Using MACE-MPA-0 in MACE, we look for the pressure that brings the lattice parameter c of VNi3 (I4/mmm) to 7.194 Å, allowing a tolerance of 0.003 Å. It should be kept in mind that the calculations were restricted to 0, 1.5, 3, 4.5 and 6 GPa.

A first calculation at 3 GPa gives a value of 7.163 Å. The current value is too low, and the physics offers a clear guide here: pressure usually shortens the lattice parameters. Following this, the search turns to 1.5 GPa, where the value is 7.178 Å. The last two runs, joined by a straight line, point to roughly −0.1 GPa. At 0 GPa, the closest setting available, the value is 7.194 Å. This meets the target of 7.194 Å within the tolerance, which concludes the search after three runs.